Determination of the strain along [001] under uniaxial stress required for a target mean nearest-neighbour distance in Sb2Se3 (Pnma)

For Sb2Se3 (Pnma), the strain along [001] under uniaxial stress required to bring the mean nearest-neighbour distance to 2.6171 Å, within 0.0006 Å, was established by a series of HSE06+D3 calculations with VASP. The search is limited to the values -2, -1, 0, +1 and +2 %, at which calculations can be performed.

A value of 2.6263 Å resulted from the initial run at -1 %. The value was too high. To establish the direction of the change, a further run was carried out at +1 %, which gave 2.6199 Å. A linear estimate from the previous two runs suggests +1.9 %. Accordingly, +2 % was chosen as the nearest available setting, yielding 2.6168 Å. With this value, the target is reproduced within the tolerance, and the search was terminated.